Using PET-OMat-S in UPET, we calculate the shear modulus of 10 crystals that contain carbon one after the other until one reaches 36.43 GPa within 4.00 GPa.

For each candidate, the formation energy is already known from previous calculations. The table collects these values.

| candidate | structure | formation energy (eV/atom) |
|---|---|---|
| Ta3Nb5C8 | P3m1 | -0.17 |
| BPC2 | P222_1 | 0.19 |
| Hf2Nb4B4C | C2 | -0.58 |
| TaVC2 | I4_1/amd | -0.52 |
| ScWC2 | P6_3/mmc | -0.47 |
| Mn6AlAgC2 | P4/mmm | -0.10 |
| HfTaVC3 | P-3m1 | -0.69 |
| Ti3CN2 | Cmcm | -1.51 |
| AlMoC2 | P-6m2 | 0.22 |
| GeSn2C | Cm | 0.57 |

The choice of the next candidate follows a trend seen in earlier results for crystals that contain carbon: a higher formation energy mostly comes with a lower shear modulus. The search starts with AlMoC2. Its shear modulus is 74.97 GPa. We are above the target and move to GeSn2C, whose formation energy of 0.57 eV/atom is higher. This gives 34.80 GPa. The crystal therefore satisfies the condition, and the search stops here.